The question here is which biaxial strain in the (0001) plane brings the density of CdTe (wurtzite) to 5.939 g/cm³, with a tolerance of 0.007 g/cm³. The runs were done with Stillinger-Weber in LAMMPS. Keep in mind that runs can be done only at -1, -0.5, 0, +0.5 and +1 %.

Starting at 0 %, we get 5.864 g/cm³. Because stretching a crystal usually lowers its density, a value that is too low calls for -0.5 % next. This run gives 5.902 g/cm³.

A straight line through the two latest results hits the target at about -0.99 %. The closest setting is -1 %, with a result of 5.940 g/cm³. This is within the tolerance, so the search ends here.